At which pressure does the mean nearest-neighbour distance of TaInO2 (R-3m) reach 2.322 Å, within 0.003 Å? We answer this with PBEsol calculations in VASP. The settings available for the runs are 0, 5, 10 and 15 GPa, and no others.

Run one is at 5 GPa. It gives 2.308 Å. Our value is too low, and pressure usually brings the atoms closer together. The search therefore moves to 0 GPa, where we get 2.323 Å. This meets the target of 2.322 Å within the tolerance. The search is complete.